Finding the biaxial strain in the (110) plane that gives AlPt3 (Cu3Au type) a chosen density

Which biaxial strain in the (110) plane gives AlPt3 (Cu3Au type) a density of 17.26 g/cm³, within 0.03 g/cm³? Calculations with vdW-DF3-opt2, carried out in Quantum ESPRESSO 7.5, settle this. Runs can be carried out at -1.6, -0.8, 0, +0.8 and +1.6 %, and at no other setting.

The initial run is made at 0 % and gives 17.13 g/cm³. The value so far is too low. It is known that stretching a crystal usually lowers its density. The next run therefore uses −0.8 %, which gives 17.27 g/cm³. This meets the target of 17.26 g/cm³ within the tolerance. Two runs were needed in total.